For a set of 13 crystals that contain germanium, a candidate with a longitudinal speed of sound of 3.99 km/s, within 0.10 km/s, was sought. The calculations were performed with the unnamed plane-wave code and r2SCAN, one candidate at a time.

Values of the mean atomic mass, available for all candidates beforehand, are collected below.

| candidate | structure | mean atomic mass (u) |
|---|---|---|
| HfNbGe2 | P4/mmm | 104 |
| BaSrCu2Ge6 | Amm2 | 79 |
| Sc2FeGe2Sn4 | I4/mmm | 85 |
| Zr3TiNi4Ge4 | P-43m | 71 |
| V6GeSn | Pm-3 | 62 |
| ReGe2 | I4/mmm | 110 |
| Ti2Pt2SiGe | P-4m2 | 98 |
| ZrTi3Ni4Ge4 | P-43m | 63 |
| Cu4GeTe5 | R-3m | 96 |
| SiGeN2O | P2_1 | 29 |
| Cu4SiGeTe6 | Cm | 93 |
| Sr4GeSnO8 | C2/m | 48 |
| HfGeO4 | P-42_1m | 53 |

The choice of the next candidate was based on earlier results for crystals that contain germanium, according to which a higher mean atomic mass is mostly accompanied by a lower longitudinal speed of sound.

A value of 6.36 km/s was obtained for the first candidate, Sr4GeSnO8.

Since the value exceeded the target, Cu4GeTe5, with a higher mean atomic mass of 96 u, was calculated next, yielding 3.91 km/s.

This crystal is therefore the one that was sought, and the search was ended.